# Finding the share of As replaced by P that gives CdSnAs2 (I-42d) a target lattice parameter a

The target is a lattice parameter a of 6.0987 Å for CdSnAs2 (I-42d), with a tolerance of 0.0100 Å, and the setting to be varied is the share of As replaced by P. The calculations are done with PET-OMat-S in UPET 0.3.1. Only the settings 0, 25, 50, 75 and 100 % are available for the runs.

The initial run is made at 100 % and gives 5.9842 Å. With the first run at an extreme setting and its value too low, all remaining choices lay on one side. Of these, 50 % was taken next. Its result was 6.0986 Å. The value now agrees with the target of 6.0987 Å within the tolerance, and the search is complete after two runs.